The question here is at which share of Cl replaced by I the density of CsCl (CsCl type) reaches 4.546 g/cm³, within 0.030 g/cm³. We answer it with PBEsol calculations in Quantum ESPRESSO 7.5. Only a fixed set of settings is available for runs, namely 0, 25, 50, 75 and 100 %.

The first run, at 0 %, gives 4.168 g/cm³.

The first run already used the setting at one end of the range, and the result came out too low. That leaves only the settings on one side, so the next run uses 25 %, which gives 4.260 g/cm³.

Right direction, but still short of the target. We continue to 50 % and get 4.390 g/cm³.

From a straight line through the last two points, the target should be at roughly 80 %. At 75 %, the nearest setting, we get 4.549 g/cm³.

This falls inside the tolerance, so the search is finished.

Here are all the runs described above, in the order we did them:

```
share replaced (%)	density (g/cm³)
0	4.168
25	4.260
50	4.390
75	4.549
```